We want the volume per atom of Ca3TaBiO7 (I4mm) to come to 15.28 Å³, within 0.03 Å³, by changing the pressure. Calculations with PET-MAD-S 1.6+D3(BJ) in UPET 0.3.1 show when it does. Only the settings 0, 0.5, 1 and 2 GPa are available for runs.

The first run, at 0 GPa, gives 15.81 Å³. So far the result is too high. We know that pressure lowers the volume per atom, so we move to 1 GPa and get 15.55 Å³. From the last two runs, a linear estimate puts the target at about 2.04 GPa. At 2 GPa, the nearest available setting, the result is 15.28 Å³. That is close enough to 15.28 Å³, so we stop.